## The effective electron mass of crystals of four elements and the choice of a suitable crystal

Using PBEsol in the unnamed code, the effective electron mass is calculated for one candidate after another, in order to find which of 10 crystals of four elements reaches 0.445 mₑ within 0.020 mₑ.

The values of band gap from earlier calculations are collected in the following table.

```
candidate   structure  band gap (eV)
YInAsN           P3m1           0.75
ScGa2InO6       P-3m1           2.13
LuScGe2O7          C2           3.98
MgZnSi2O6          R3           4.57
Sr3Zr2TiO9       Cmmm           2.55
Li8SeS3O16         P1           4.69
Zn3AlInO6         R3m           1.31
HfZn4SiO8         I-4           2.43
ZnCdTeSe          R3m           0.65
Cu2B2SeS3          C2           1.45
```

Among crystals of four elements, a larger band gap has in earlier results mostly gone with a larger effective electron mass, and the search is guided accordingly. The first candidate is YInAsN, whose effective electron mass comes out as 0.143 mₑ. The result lies below the target. The next choice is therefore Cu2B2SeS3, whose band gap of 1.45 eV is larger. Its result is 0.437 mₑ. This lies within the tolerance, and the crystal is accordingly the one sought.